**The biaxial strain in the (001) plane at which TiO2 (I4_1/amd) reaches a chosen minimum direct gap**

The target is a minimum direct gap of 2.677 eV for TiO2 (I4_1/amd), with a tolerance of 0.010 eV, and the setting to be varied is the biaxial strain in the (001) plane. The calculations are done with WC in GPAW. It should be kept in mind that the runs are restricted to the settings -3, -2, -1 and 0 %.

At −2 %, the first run gives a value of 2.583 eV. Because the result is too low and a single run cannot reveal the direction to take, a further calculation follows at −1 %. It gives 2.497 eV. The last two runs define a straight line that crosses the target at about −3.1 %. Of the available settings, −3 % is closest, and it yields 2.682 eV. With this result the target of 2.677 eV is met within the tolerance, and the search ends.